Tuning the strain normal to the plane of Bi3SbTe6 (Cm) by biaxial strain in the (100) plane

The target is a strain normal to the plane of -1.224 % for Bi3SbTe6 (Cm), with a tolerance of 0.200 %. The biaxial strain in the (100) plane is varied between runs, each calculated with PBE+D3(BJ) in VASP. At settings other than -2, -1, +1 and +2 %, no runs could be done.

The first run, at -1 %, gives 1.078 %. It is known that a crystal that is stretched in a plane usually gets thinner across it. With the current value too high, the search therefore moves to +1 %, where the result is -1.089 %. The result therefore agrees with the target of -1.224 % within the tolerance, and no further run is needed.